Finding the biaxial strain in the (0001) plane that gives Hf4Al2CN (P-3m1) the mean nearest-neighbour distance we want

We want the biaxial strain in the (0001) plane at which the mean nearest-neighbour distance of Hf4Al2CN (P-3m1) reaches 2.3961 Å, within 0.0005 Å, and we find it with LDA calculations in SIESTA 5.4.2. The runs are limited to 0, +0.5, +1 and +1.5 %, and nothing in between.

We start at 0 % and get 2.3901 Å. Right now we are too low. Here the physics helps: stretching a crystal usually moves its atoms apart. That points us to +1 %, which gives 2.3964 Å. This one lands close enough to 2.3961 Å, inside the tolerance, and the search ends. If we interpolate between the runs, we hit exactly 2.3961 Å at about +0.952 %.